## Screening crystals that contain titanium for a target value of the volume per atom

Using WC in Quantum ESPRESSO 7.5, the volume per atom is calculated for one candidate after another, in order to find which of 14 crystals that contain titanium reaches 15.0 Å³ within 0.3 Å³.

The candidates are listed below together with their known mean atomic mass.

```
candidate              mean atomic mass (u)
Ti2AlC (P6_3/mmc)                     33.68
ZrTiC2 (P4/mmm)                       40.78
Ti3AlC (Pm-3m)                        36.52
TiC (P6_3/mmc)                        29.94
Ti3Cu (Pm-3n)                         51.79
ZrTiO4 (P-4m2)                        33.85
SrTiO3 (I4/mcm)                       36.70
Ti3AlSi (Pm-3m)                       39.73
TiCoSb (half-Heusler)                 76.19
BaSrZrTiO6 (F-43m)                    46.00
TiTa (P4/nmm)                        114.41
Ti3Ir (Pm-3n)                         83.96
Ti2AlN (P6_3/mmc)                     34.18
TiN (rock salt)                       30.94
```

Since earlier results for crystals that contain titanium show that a higher mean atomic mass mostly accompanies a larger volume per atom, this relation serves as a guide in choosing among the candidates. The first crystal calculated is SrTiO3, with a result of 11.8 Å³. The result lies below the target. The next choice is therefore TiCoSb, whose mean atomic mass of 76.19 u is higher. Its result is 16.4 Å³. The result lies above the target. The next choice is therefore BaSrZrTiO6, whose mean atomic mass of 46.00 u is lower. Its result is 13.2 Å³. To raise the result, the search moves to a higher mean atomic mass: Ti3Cu, with 51.79 u, gives 15.0 Å³. This lies within the tolerance, and the crystal is accordingly the one sought.